### Finding a target work function among films that contain gallium

I tried to identify which of 13 films that contain gallium has a work function matching 4.38 eV within 0.02 eV. For this I ran PBE calculations in VASP 6.6.1, one candidate at a time.

I started from earlier calculations of the mean nearest-neighbour distance, which I collected for all candidates in this table:

| candidate | crystal structure | film | mean nearest-neighbour distance (Å) |
|---|---|---|---|
| GaIn2Sb2P(010) | Imm2 | 13.3 Å | 2.613 |
| Al2GaInCu2(110) | – | 9 Å, Ga at the surface | 2.521 |
| V3GaCo3Si2(110) | – | 12 Å, Ga at the surface | 2.315 |
| GaInN2(10-10) | R-3m | 5.5 Å | 1.984 |
| GaNi2As(100) | Pmn2_1 | 5.2 Å | 2.334 |
| GaPd2(010) | Pnma | 6.2 Å | 2.552 |
| AlGaCoRu(110) | P4mm | 4.2 Å | 2.465 |
| GaAu(100) | Pnma | 12.4 Å | 2.649 |
| GaAlSb2(010) | Cm | 5.6 Å | 2.868 |
| Ga4InSb2As3(010) | Imm2 | 6.4 Å | 2.571 |
| Ga4Ni3(001) | C2/m | 9.3 Å | 2.410 |
| MnGa(110) | P4/mmm | 7.7 Å | 2.628 |
| Ti2AlGa(110) | P4/mmm | 6.0 Å | 2.775 |

Among films that contain gallium, a larger mean nearest-neighbour distance mostly goes with a smaller work function, according to earlier results. This helped me decide which candidate to try. The search started with Ti2AlGa(110), whose work function turned out to be 4.05 eV. Because the result was too low, I looked for a smaller mean nearest-neighbour distance and chose Ga4Ni3(001) at 2.410 Å. I got 4.37 eV. This crystal matches the target of 4.38 eV within the tolerance, which ended my search.